Among 12 crystals of space group I4/mmm that contain nickel, we looked for a bulk modulus of 144.7 GPa to within 3.0 GPa, calculating one candidate at a time with PBEsol in the unnamed plane-wave code. Earlier calculations had given the formation energy for every candidate, as shown in the following table.

| candidate | formation energy (eV/atom) |
|---|---|
| GaNi7P2 | −0.509 |
| NbAl5Ni2 | −0.529 |
| LiNi8 | 0.028 |
| Mg2CoNi4RhC2 | −0.182 |
| Fe2Ni5Pd | −0.045 |
| Ni3PtSi4Ge4 | −0.355 |
| AlNi2 | −0.449 |
| NiCu2Ru | 0.286 |
| NiAgRu2 | 0.500 |
| YNi2Si2 | −0.926 |
| V7Ni | −0.070 |
| NiAuSn | −0.154 |

For crystals of space group I4/mmm that contain nickel, earlier results indicated that the bulk modulus is mostly higher where the formation energy is higher. The choice was guided by this.

First calculated was V7Ni, with a bulk modulus of 205.2 GPa. Since the result was too high, we chose NbAl5Ni2, with a lower formation energy (−0.529 eV/atom). Its result was 145.5 GPa. The target was met by NbAl5Ni2 at 145.5 GPa.